# How the biaxial strain in the (001) plane sets the mean nearest-neighbour distance of Mn3Ga2Co6Si (I4/mmm)

The question is simple: for which biaxial strain in the (001) plane does the mean nearest-neighbour distance of Mn3Ga2Co6Si (I4/mmm) come to 2.452 Å, within a margin of 0.001 Å? Calculations with MACE-MPA-0 in MACE supply the answer. Only certain settings are open to the calculations here, namely -1, -0.5, 0, +0.5 and +1 %.

The first run, at −0.5 %, gives 2.446 Å.

At this point the value is too low. It is well established that stretching a crystal usually moves its atoms apart, so +0.5 % is the sensible next step. It gives 2.453 Å.

That is within the tolerance, so the search stops here.

Between the runs, an interpolation puts exactly 2.452 Å at about +0.357 %.